### The density of states near the Fermi level across crystals that contain cobalt and the search for a match

Using PBE in FLEUR MaX-R8.1, we went through 9 crystals that contain cobalt one candidate at a time, looking for one with a density of states near the Fermi level of 1.18 states/eV per atom, within 0.02 states/eV per atom. The geometries used throughout were relaxed beforehand with PBEsol, a different method from the one used for the properties.

The table below gives the mean atomic mass of each candidate, which is known beforehand.

\begin{tabular}{lrr}
\hline
candidate & structure & mean atomic mass (u) \\
\hline
FeCoB2 & Pmn2\_1 & 34 \\
FeCo3 & Cu3Au type & 58 \\
Sr2FeCoO6 & P4/mmm & 39 \\
TiZn2Co & P4/mmm & 59 \\
LaYCo2Si2 & P4mm & 67 \\
InCoNi & P3m1 & 77 \\
MnFeCo3Ni3 & P4mm & 58 \\
Co3NiSiPb & P3m1 & 78 \\
Co2Cu2Ag & C2/m & 71 \\
\hline
\end{tabular}

For crystals that contain cobalt, earlier results indicate that the density of states near the Fermi level is mostly higher where the mean atomic mass is higher. We rely on this when choosing candidates. We begin with FeCo3, whose density of states near the Fermi level comes out at 1.05 states/eV per atom. The result falls short of the target, which points to a higher mean atomic mass. We therefore take LaYCo2Si2 (67 u) and obtain 0.78 states/eV per atom. Against expectation, the value for LaYCo2Si2 moved away from the target, so the mean atomic mass is only part of the picture. We continue nonetheless. Since the value is too low, the next candidate should have a higher mean atomic mass. We chose Co3NiSiPb, with 78 u, and found 1.17 states/eV per atom. This meets the target of 1.18 states/eV per atom within the tolerance, so the search ends with this crystal.